The question addressed is at which strain along a shortest lattice vector under uniaxial stress the minimum direct gap of Bi3AsSe6 (single layer) comes to 1.17 eV, within 0.01 eV. It is answered with PBE calculations in VASP 6.6.1. Runs are restricted to 0, +1.2, +2.4 and +4.8 %.

A first run is made at +2.4 % and gives 1.08 eV.

The value lies below the target. To establish the direction, a further run is made at 0 %, which gives 1.17 eV.

The result is close enough to 1.17 eV, so the search is ended. In total, two runs were made.